**Choosing among crystals of space group Pm that contain sulfur by effective hole mass**

Exercise: which of 10 crystals of space group Pm that contain sulfur has an effective hole mass of 0.542 mₑ, within 0.010 mₑ? The effective hole mass is calculated with GLLB-SC in GPAW 26.7.0, one candidate at a time. Before these calculations, the structures had been relaxed with PBEsol. We already know the band gap of every candidate from earlier calculations. The values are as follows.

```
candidate	band gap (eV)
Cd4SeS3	2.07
Cd3HgSeS3	1.31
Zn8Cd2TeSeS8	1.42
Pb4SeS3	0.83
Al2In2SeS3	2.50
Ge4Te3S	0.44
Zn3CdSeS3	2.89
Zn4SeS3	3.21
ZnCdHg2S4	1.22
Zn6Cd2TeSeS6	1.38
```

Among crystals of space group Pm that contain sulfur, a larger band gap mostly goes with a larger effective hole mass. This is known from earlier results, and it guides our choice. For Zn8Cd2TeSeS8, the first candidate, we get 0.366 mₑ. The value is below the target. The next candidate should have a larger band gap. We take Al2In2SeS3, whose band gap is 2.50 eV. The result is 0.546 mₑ. This matches the target of 0.542 mₑ, so this crystal is the answer.